The question is which strain along [11-20] under uniaxial stress brings the transverse strain of TaNbN2 (P3m1) to 0.53 % within 0.05 %. It is answered by runs with rSCAN in VASP 6.6.1. The available settings are limited to -2, -1, +1 and +2 %.

The search begins at +2 %, which gives -0.47 %. So far the value is too low. It is known that a crystal that is stretched in one direction usually shrinks across it. This points to +1 % as the next setting. The result is -0.24 %. The linear estimate from the last two runs is about -2.3 %. The next run uses the nearest available setting, -2 %, and gives 0.50 %. This is within the tolerance of the target. The search ends with three runs in total.